**Setting the minimum direct gap of PtO2 (CdI2 type): a search over number of layers**

Calculations with PBE+D3(BJ) in GPAW 26.7.0 determine the number of layers at which PtO2 (CdI2 type) has a minimum direct gap of 2.132 eV, to within 0.010 eV. The available settings are limited to 1, 2, 3 and 5 layers.

Starting at 5 layers, the calculation gives 1.928 eV. The first run used the setting at one end of the range, and its value came out too low. That leaves only the settings on one side, so 3 layers is tried next. It gives 1.969 eV. The value moved toward the target without reaching it, so the next run goes further, to 1 layer. It gives 2.137 eV. The target was 2.132 eV. This result is within tolerance, and the search stops here.

The table gives every run in chronological order.

```
layers  minimum direct gap (eV)
5                         1.928
3                         1.969
1                         2.137
```